### Search for a target formation energy among crystals of space group P4/mmm

The formation energy of 12 crystals of space group P4/mmm is calculated one candidate after another with PBEsol in VASP 6.6.1, until one is within 0.09 eV/atom of −1.90 eV/atom. The table below lists the mean nearest-neighbour distance of each candidate, taken from earlier calculations.

\begin{tabular}{lr}
\hline
candidate & mean nearest-neighbour distance (Å) \\
\hline
GaCuTe2 & 2.771 \\
Sr2VGaO6 & 2.034 \\
TiGe2SnO6 & 2.086 \\
KNb4O5F & 2.159 \\
Al4CoPt & 2.475 \\
Mn2Pd5Pt & 2.721 \\
TiNbRu6 & 2.692 \\
Cs2LiGaI6 & 3.025 \\
Sc5AlN6 & 2.149 \\
BaZrFe2O6 & 2.018 \\
Cd7Sb & 3.091 \\
NaLaMn2O6 & 2.018 \\
\hline
\end{tabular}

For crystals of space group P4/mmm, earlier results indicate that the formation energy is mostly higher when the mean nearest-neighbour distance is larger. This rule guided the next choice. The first calculation is for BaZrFe2O6 and gives −2.09 eV/atom. The result is too low, so a crystal with a larger mean nearest-neighbour distance is chosen next: Sc5AlN6, with 2.149 Å. It gives −1.91 eV/atom. With this result the search is complete: this crystal is the one required.